The question here is at which share of P replaced by As the mean nearest-neighbour distance of Au4Pb2SbP3 (Cm) reaches 2.469 Å, within 0.006 Å. We answer it with PBEsol calculations in VASP 6.6.1. The available settings are limited to 0, 33.3, 66.7 and 100 %.

Starting at 0 %, the result is 2.431 Å.

The value from the first run, made at one end of the range of settings, is too low. The remaining candidates all lie on one side of it. Taking 33.3 % next, we get 2.457 Å.

We are heading in the right direction, just not far enough yet. At 66.7 % the result is 2.485 Å.

Here the search finds no suitable setting. Neighbours 33.3 % and 66.7 % give results on either side of 2.469 Å, and both are outside the tolerance. The best we can do is 33.3 %, at 2.457 Å. Interpolating in a straight line between the two results, the target would be reached at about 48 %.

All the runs from this section are collected in the following table, in the order in which they were done.

```
share replaced (%)  mean nearest-neighbour distance (Å)
0                                                 2.431
33.3                                              2.457
66.7                                              2.485
```